The surface energy of HfN (rock salt) and the thickness of a film with (110) faces that delivers it

Our target is a surface energy of 2.700 J/m² for HfN (rock salt), within 0.006 J/m², and the setting to vary is the thickness of a film with (110) faces. Each run is a PBE calculation in VASP. Only certain settings are open to the calculations here, namely 4.8, 6.4, 8 and 9.6 Å.

The opening run is made at 9.6 Å and returns 2.603 J/m².

The search began at an extreme setting, and the result came out too low. That leaves settings on one side only. Trying 8 Å next gives 2.697 J/m².

That lies within the tolerance, and no further runs are needed.